Which of 13 crystals with the cubic perovskite structure has a lattice parameter a of 5.2089 Å, within 0.0700 Å? The lattice parameter a is calculated with r2SCAN in GPAW, one candidate at a time. Candidates listed with their known mean atomic mass:

| candidate | mean atomic mass (u) |
|---|---|
| CsGaCl3 | 62 |
| CsBaH3 | 55 |
| VPbS3 | 71 |
| KPbCl3 | 71 |
| CsNbSe3 | 93 |
| ZnInH3 | 37 |
| TlHgBr3 | 129 |
| SrGeSe3 | 79 |
| CsPbF3 | 79 |
| KSnF3 | 43 |
| CaTiO3 | 27 |
| NaCaBr3 | 61 |
| AlInO3 | 38 |

Among crystals with the cubic perovskite structure, a higher mean atomic mass has mostly gone with a larger lattice parameter a in earlier results. The choice of the next candidate relies on this, within crystals with the cubic perovskite structure only. AlInO3 comes first and gives 3.6730 Å. The result falls short of the target. Next is CsNbSe3, whose mean atomic mass is higher at 93 u, and it gives 5.1592 Å. This crystal is the one sought, and the search ends after two runs.